Goal: among 8 tungsten vacancies, find one with a defect formation energy of 5.99 eV (tolerance 0.20 eV). Each candidate is calculated separately in CP2K at the rev-vdW-DF2 level. The table below gives the outward shift of the neighbours of the candidates as found in earlier calculations.

```
candidate,crystal structure,defect,mean outward shift of neighbours (Å)
W4Si5Ge3,Amm2,"W vacancy (next to 6 Ge and 4 Si), cell of 23 atoms",-0.04
WMoTe2Se2,P3m1,"W vacancy, cell of 23 atoms",0.01
TaWS4,P-6m2,"W vacancy, cell of 23 atoms",0.04
TaWTe4,P-6m2,"W vacancy, cell of 23 atoms",-0.03
WS2,P6_3/mmc,"W vacancy, cell of 23 atoms",0.01
WMoTe4,P-6m2,"W vacancy, cell of 23 atoms",-0.05
NbWS4,Pmma,"W vacancy, cell of 23 atoms",0.12
NbW2MoS8,Pmm2,"W vacancy (site 1 of 2), cell of 23 atoms",0.03
```

Guide for the choice: in earlier results for tungsten vacancies, outward shift of the neighbours and defect formation energy mostly rise together.

Starting with the W vacancy in TaWTe4, the defect formation energy comes out at 2.28 eV. The result lies below the target. The next candidate therefore has a larger outward shift of the neighbours: the W vacancy in TaWS4, at 0.04 Å, which gives 6.12 eV. This is the crystal that was looked for, so the search stops here.